## Selection by minimum direct gap within a set of crystals that contain arsenic

To determine which of 12 crystals that contain arsenic has a minimum direct gap of 4.2 eV (tolerance 0.1 eV), successive PBE0@PBE calculations were performed in GPAW 26.7.0, one candidate at a time. Prior to these calculations, all structures were relaxed with PBEsol. For each candidate the mean atomic mass is already available, and the values are listed below.

| candidate | structure | mean atomic mass (u) |
|---|---|---|
| Ga4SbAsP2 | Cm | 67.19 |
| AlGa2AsP2 | Cm | 50.55 |
| Al5InAs4P2 | Pmm2 | 50.95 |
| Al2GaAsP2 | Cm | 43.43 |
| LiBeAs | P4/nmm | 30.29 |
| B3AsP2 | P3m1 | 28.22 |
| Al2Ga3Sb3As2 | Cm | 77.83 |
| GaIn2As2P | Cm | 80.03 |
| LiMgAs | half-Heusler | 35.39 |
| Al5GaAs6 | Pm | 54.51 |
| AlAs | wurtzite | 50.95 |
| AlGa2AsP2 | I-4m2 | 50.55 |

For crystals that contain arsenic, previous calculations indicate that those with a higher mean atomic mass mostly have a smaller minimum direct gap, and the next candidate was chosen on this basis.

The first candidate, Al2GaAsP2, gave a minimum direct gap of 3.0 eV. The result lies below the target. The next candidate, B3AsP2, has a lower mean atomic mass (28.22 u) and gave 4.2 eV. As the value lies within the tolerance, this is the crystal sought, found after two runs.